The strain along [0001] under uniaxial stress is sought at which MgB2 (P6/mmm) has a basal-plane Drude plasma energy of 7.205 eV within 0.004 eV. Each run is a PBE calculation in VASP 6.6.1. The accessible settings are limited to -1.6, -0.8, 0, +0.8 and +1.6 %.

First run: 0 %, with 7.160 eV. Too low. One run gives no direction, so a second is made at -0.8 %: 7.124 eV. A linear estimate from the last two runs puts the target near +1.00 %. The closest setting available is +0.8 %, which gives 7.196 eV. Moving further in the same direction, a run at +1.6 % gives 7.207 eV. This meets the target within the tolerance, and no further runs are needed.